Suppose we need the density of TiFe2BiO6 (R3) to be 6.878 g/cm³, within 0.010 g/cm³. Calculations with PBEsol in VASP 6.6.1 tell us which biaxial strain in the (11-20) plane achieves this. Calculations are available only at the following settings: -3, -2, -1 and 0 %.

The search opens with a run at 0 %, which gives 6.845 g/cm³. With the result too low, we can rely on a simple physical fact: stretching a crystal usually lowers its density. The setting that this suggests next is -1 %, and it gives 6.913 g/cm³. The search ends without a match. The target of 6.878 g/cm³ lies between the results for -1 % and 0 %, two neighbouring settings, yet neither is close enough. Of the two, 0 % comes nearest, with 6.845 g/cm³. Interpolating linearly between them places the target at roughly -0.5 %.